Using PBEsol as run in the unnamed code, calculations are performed for InAs (wurtzite) at several values of the thickness of a film with (10-10) faces until its mean nearest-neighbour distance lies within 0.001 Å of 2.611 Å. It should be kept in mind that the runs are restricted to the settings 7.5, 11.2, 14.9 and 18.7 Å.

Starting at 7.5 Å, the calculation returns 2.595 Å. With the first run at an extreme setting and its value too low, all remaining choices lay on one side. Of these, 11.2 Å was taken next. Its result was 2.605 Å. The direction of the last step was right, but its size was not sufficient. At 14.9 Å, further along, the calculation gives 2.611 Å. With this result the target of 2.611 Å is met within the tolerance, and the search ends.